**Adjusting strain along [010] under uniaxial stress to reach a set transverse strain for CoCuSiGe (Pm)**

Calculations with PBE in SIESTA are used to find the strain along [010] under uniaxial stress at which the transverse strain of CoCuSiGe (Pm) equals 0.7 % to within 0.1 %. Runs can only be made at the following settings: -1.6, -0.8, +0.8 and +1.6 %.

Run 1 at +1.6 %: -0.7 %. The result so far is too low, and a crystal that is stretched in one direction usually shrinks across it. On that basis the search continues with -0.8 %, which returns 0.3 %. A straight line through the two latest points meets the target near -1.76 %, so -1.6 % is chosen. Result: 0.7 %. This is within tolerance of the target, and the search ends.

The runs described above are listed below in the order in which they were carried out.

| strain (%) | transverse strain (%) |
|---|---|
| 1.6 | -0.7 |
| -0.8 | 0.3 |
| -1.6 | 0.7 |